Using WC in SIESTA, I calculate the transverse speed of sound of one candidate at a time until one of 12 crystals of space group I4/mmm reaches 1.510 km/s, within 0.200 km/s.

From earlier calculations I already know the mean nearest-neighbour distance of each candidate:

| candidate | mean nearest-neighbour distance (Å) |
|---|---|
| Sn | 3.3017 |
| NbSi2 | 2.6770 |
| BaLi2Se2 | 2.7429 |
| BaAu2Se2 | 2.9157 |
| Y2GaN3 | 2.2092 |
| Sc2GaN3 | 2.1694 |
| Zr2N2O | 2.0386 |
| BaCu2Se2 | 2.6836 |
| BaAg2Se2 | 2.8950 |
| MoSi2 | 2.5991 |
| WSi2 | 2.6047 |
| Cu5Ag3 | 2.6639 |

I choose the next candidate using a trend from earlier results: in crystals of space group I4/mmm, a larger mean nearest-neighbour distance mostly comes with a lower transverse speed of sound.

My first calculation is for Cu5Ag3, and it gives 2.256 km/s. To bring the value down, I go to a crystal with a larger mean nearest-neighbour distance: BaAg2Se2 (2.8950 Å). It gives 1.828 km/s. A straight line through the last two results puts the target at a mean nearest-neighbour distance of about 3.0667 Å. Of the crystals left, BaAu2Se2 comes nearest, with 2.9157 Å, and it gives 1.394 km/s. That matches the target of 1.510 km/s, and I stop after three runs.